## Searching crystals that contain germanium for a target mean nearest-neighbour distance

Which of these 16 crystals that contain germanium has a mean nearest-neighbour distance of 2.46 Å, within 0.05 Å? The mean nearest-neighbour distance is calculated for one candidate at a time with MACE-MPA-0 in MACE. The mean atomic mass of every candidate is already known and listed below.

| candidate | structure | mean atomic mass (u) |
|---|---|---|
| Sc2GeSnO6 | R3 | 38 |
| PtGe | NiAs type | 134 |
| TiGe3As4O2 | P1 | 60 |
| Li4Zn2SiGeO8 | Pm | 24 |
| Si3Ge | Cmcm | 39 |
| Zr2Ti2Si3Ge | Pm | 54 |
| SiGeCO6 | P2 | 23 |
| GeC2O6 | C2 | 21 |
| MgZnGe2Sb4 | I-4 | 90 |
| Co2CuGe2 | Pmma | 65 |
| Co2Ni2Si3Ge | Pm | 49 |
| Zn2SiGeN4 | P2_1 | 36 |
| Ti8Si5Ge3 | Pm | 46 |
| Mg3Ge2O7 | Cmc2_1 | 28 |
| Cs3AgGe4 | Pmmn | 100 |
| PdPtSiGe | P2_1/m | 101 |

The choice is guided by earlier results for crystals that contain germanium. There, crystals with a higher mean atomic mass mostly had a larger mean nearest-neighbour distance. We start with PtGe and get 2.61 Å. Since the result is too high, we turn to PdPtSiGe, which has a lower mean atomic mass (101 u). It gives 2.47 Å. This is the one. No further candidates are needed.